# Looking through crystals of space group P3m1 for a target value of minimum direct gap

Question: which of 12 crystals of space group P3m1 has a minimum direct gap of 0.746 eV, within 0.100 eV? The minimum direct gap is calculated for one candidate at a time, with LDA in Quantum ESPRESSO 7.5. Before these calculations, all structures had been relaxed using PBEsol. Known mean atomic masses of the candidates:

| candidate | mean atomic mass (u) |
|---|---|
| Al2BN3 | 17.80 |
| LaAlO3 | 42.78 |
| Zn5CdSe6 | 76.09 |
| Al2BP3 | 26.28 |
| MgZnCd2O4 | 47.31 |
| LaScO3 | 46.37 |
| Hf2SiGeO8 | 48.81 |
| Al2BAs3 | 48.26 |
| GeC5 | 22.11 |
| SiGe | 50.36 |
| Al5InAs6 | 58.27 |
| Al2GaAs2P | 50.75 |

Guide for the choice: in earlier results for crystals of space group P3m1, a higher mean atomic mass mostly comes with a smaller minimum direct gap.

The first calculation, for Al2BN3, gives 4.001 eV. Since the value is too high, a crystal with a higher mean atomic mass is chosen next. This is Al5InAs6, with 58.27 u, and it gives 0.881 eV. The result is above target. Next comes Zn5CdSe6, whose mean atomic mass is higher at 76.09 u, and it gives 0.690 eV. Match found. The search ends with this crystal.